Which biaxial strain in its plane gives WSeS (single layer) a maximum zone-centre phonon frequency without LO shift of 428.53 cm⁻¹, within 1.00 cm⁻¹? Runs with r2SCAN in VASP 6.6.1 settle it. Runs are possible only at the following settings: -2.4, -1.2, 0, +1.2 and +2.4 %.

First run: 0 %, result 418.92 cm⁻¹.

The result is too low, and a single run cannot tell which way to move. At -2.4 % it is 428.72 cm⁻¹. The result lies within the tolerance, so no further run is needed.